The workflow varies the biaxial strain in the (111) plane for AlN (rock salt). It stops when the calculated strain normal to the plane is within 0.060 % of -0.294 %. All runs use MEAM in LAMMPS 22 Jul 2025. The available settings are limited to -2, -1, +1 and +2 %.

Run one uses -2 %. It yields 0.580 %.

The current value is too high. It is known that a crystal that is stretched in a plane usually gets thinner across it. The search therefore moves to +1 %, which gives -0.302 %.

The target of -0.294 % is met at +1 %, with -0.302 %.

Interpolation gives about +0.97 % as the setting for exactly -0.294 %.